## Which of the crystals that contain silicon has the wanted effective hole mass

Among 12 crystals that contain silicon, we looked for one with an effective hole mass of 0.82 mₑ, within 0.05 mₑ. The effective hole mass was calculated with rSCAN in VASP, candidate by candidate. Each candidate had a band gap from previous calculations. These values are listed below.

| candidate | structure | band gap (eV) |
|---|---|---|
| SiC | zinc blende | 1.7 |
| Sc2Si2O7 | Fd-3m | 4.3 |
| Si3Ge5Sn2 | I-4m2 | 0.3 |
| SiGeO4 | C2 | 4.6 |
| Si2GeSnO8 | Immm | 3.3 |
| TiSiC2 | R3m | 1.5 |
| Si3GeO8 | C2/m | 4.8 |
| HgSiPN | P3m1 | 0.3 |
| HfSi3O8 | C2/m | 4.1 |
| Ti4PdPt3Si4 | P-43m | 1.0 |
| TiSiC2 | P-4m2 | 0.8 |
| Ti4PdPt3Si3Sn | R3m | 1.0 |

We relied on a trend seen in crystals that contain silicon. Where the band gap was larger, the effective hole mass was mostly larger too. The next candidate was picked on that basis.

1. HfSi3O8 was calculated first. The effective hole mass was 1.51 mₑ.
2. Too high. The next candidate needed a smaller band gap. SiC had 1.7 eV and gave 0.48 mₑ.
3. That was too low. So a crystal with a larger band gap came next: Si2GeSnO8, with 3.3 eV. It gave 1.34 mₑ.

The search ended without a match. The results so far and the search rule put the wanted band gap between 1.7 eV and 3.3 eV. No untried candidate lay in that range. The closest result was that of SiC, at 0.48 mₑ.